## A search over the biaxial strain in the (001) plane for a target density of ScAlO3 (C2/m)

For ScAlO3 (C2/m), I determine with rigid-ion Morse calculations in LAMMPS 22 Jul 2025 the biaxial strain in the (001) plane at which the density comes to 3.947 g/cm³ within 0.006 g/cm³. I could only run calculations at -2.25, -1.5, -0.75 and 0 %, so the answer is restricted to these settings.

The initial run at 0 % gives a value of 3.822 g/cm³. At this point my result was too low. It is known that stretching a crystal usually lowers its density, so the next setting I chose was -1.5 %, and it yielded 3.906 g/cm³. A linear estimate from the last two points gives about -2.23 %. I therefore run at -2.25 %, the nearest available setting, and get 3.950 g/cm³. With 3.950 g/cm³ at -2.25 %, the target of 3.947 g/cm³ is reached after three runs.